A search among films with (100) faces for a chosen minimum direct gap

The task is to identify, from 8 films with (100) faces, a crystal whose minimum direct gap equals 5.67 eV within 0.07 eV. I proceed candidate by candidate, calculating the minimum direct gap with PBEsol in VASP 6.6.1. Earlier calculations provide the mean nearest-neighbour distance of every candidate, and I collect them here.

<table>
<tr><th>candidate</th><th>crystal structure</th><th>film</th><th>mean nearest-neighbour distance (Å)</th></tr>
<tr><td>AlInAsP(100)</td><td>Pmn2_1</td><td>10.2 Å</td><td>2.4169</td></tr>
<tr><td>HfTiO4(100)</td><td>I-4m2</td><td>5.8 Å</td><td>1.8874</td></tr>
<tr><td>AlPO4(100)</td><td>I-4</td><td>5.1 Å</td><td>1.5774</td></tr>
<tr><td>Ga5As4P(100)</td><td>Imm2</td><td>7.9 Å</td><td>2.3949</td></tr>
<tr><td>Al2Ga3Sb4As(100)</td><td>Imm2</td><td>8.6 Å</td><td>2.5893</td></tr>
<tr><td>Ga2InN3(100)</td><td>Cmc2_1</td><td>14.9 Å</td><td>1.9492</td></tr>
<tr><td>ScInO3(100)</td><td>C2/m</td><td>11.5 Å</td><td>2.0483</td></tr>
<tr><td>Ba2ZrS4(100)</td><td>I4/mmm</td><td>12.3 Å</td><td>2.6580</td></tr>
</table>

To choose among the candidates, I rely on a trend seen in earlier results for films with (100) faces: where the mean nearest-neighbour distance is larger, the minimum direct gap is mostly smaller.

The search starts with Al2Ga3Sb4As(100). Its minimum direct gap is 0.47 eV.

This is too low, so I turned to a crystal with a smaller mean nearest-neighbour distance: AlPO4(100), whose mean nearest-neighbour distance is 1.5774 Å. It gives 5.71 eV.

I stop here, since this crystal meets the target of 5.67 eV.